### Locating the pressure at which SiGe3 (P-4m2) attains a given minimum direct gap

Calculations with LAK in VASP 6.6.1 are used to locate the pressure at which the minimum direct gap of SiGe3 (P-4m2) reaches 1.204 eV to within 0.005 eV. Prior to these calculations, the structures were relaxed with PBEsol. Runs are limited to 0, 2, 4, 6 and 8 GPa, and no intermediate settings are available.

The initial calculation at 0 GPa yields 1.227 eV.

A value that is too high at the outermost setting leaves only one direction for the search. The next run therefore used 4 GPa, and the value obtained was 1.178 eV.

A straight line through the last two runs reaches the target at about 1.9 GPa. The nearest available setting is 2 GPa, which gives 1.206 eV.

This lies within the tolerance, and the search is complete after three runs in total.